To find the pressure at which the minimum direct gap of BaHfTi2O7 (Imma) comes to 2.63 eV, give or take 0.01 eV, I did a series of optB88-vdW runs in SIESTA. Before these calculations, the structures had been relaxed with r2SCAN. Runs are possible at 0, 4, 8, 12 and 16 GPa and at no other settings.

At 12 GPa the result is 2.68 eV. The value is above the target. To see which direction lowers it, I ran 8 GPa next and got 2.65 eV. From a linear estimate over the last two runs, the target should be near 5.3 GPa. The nearest setting I can use is 4 GPa: 2.63 eV. This lies within the tolerance, which ends the search after three runs.